The task is to find the strain along [11-20] under uniaxial stress at which Hf2Se3S (P3m1) has a density of 7.401 g/cm³, to within 0.010 g/cm³, using calculations with PBE+D3(BJ) in GPAW 26.7.0. The set of possible settings is fixed: runs can be made at -1.2, 0, +1.2 and +2.4 %, but not at any other value.

The first calculation, at 0 %, yields 7.364 g/cm³.

Since the value is too low and stretching a crystal usually lowers its density, there is no need to test settings on the other side. The next run, at −1.2 %, produces 7.422 g/cm³.

The search ends without a match. The neighbouring settings −1.2 % and 0 % give results on either side of the target of 7.401 g/cm³, but neither falls within the tolerance. The closer of the two is −1.2 %, with 7.422 g/cm³, and a straight line between the two results would reach the target at about −0.8 %.